Picking out one of the crystals that contain carbon by its Young's modulus

Suppose we want a crystal with a Young's modulus of 212.31 GPa, give or take 10.00 GPa, among 15 crystals that contain carbon. We calculate the Young's modulus of the candidates one by one with PET-OMat-S, using UPET. The following table gives, for each candidate, the formation energy found in earlier calculations.

| candidate | structure | formation energy (eV/atom) |
|---|---|---|
| Hf2Ti2C3N | R-3m | -1.167 |
| Nb2AlC | P6_3/mmc | -0.533 |
| Si3Ge3SnC | Amm2 | 0.413 |
| TaNb5C5 | Cm | -0.607 |
| Hf4AlInC2 | P-6m2 | -0.738 |
| VAlC2 | R3m | 0.143 |
| TiAl2W3C2 | P3m1 | -0.257 |
| HfVSiC | P4/mmm | 0.159 |
| VInSnC | P3m1 | 0.677 |
| ScNi6TeC2S | Pm | -0.104 |
| NiPd5C2 | C2 | 0.149 |
| Si7C | P-43m | 0.161 |
| SiC11 | Cm | 0.291 |
| Nb5C2N3 | C2/m | -0.798 |
| Cd2Fe3Co3C2 | P4mm | 0.112 |

For crystals that contain carbon, earlier results show that the formation energy and the Young's modulus mostly move in opposite directions, so that a higher formation energy goes with a lower Young's modulus. We used this trend to pick the next candidate.

1. Our first choice is Si3Ge3SnC, with a calculated Young's modulus of 64.87 GPa.
2. We need to bring the value up, so the next crystal should have a lower formation energy. We pick Cd2Fe3Co3C2 (0.112 eV/atom) and get 208.04 GPa.

This crystal fulfils the target of 212.31 GPa. It is the one we were looking for, found after two runs.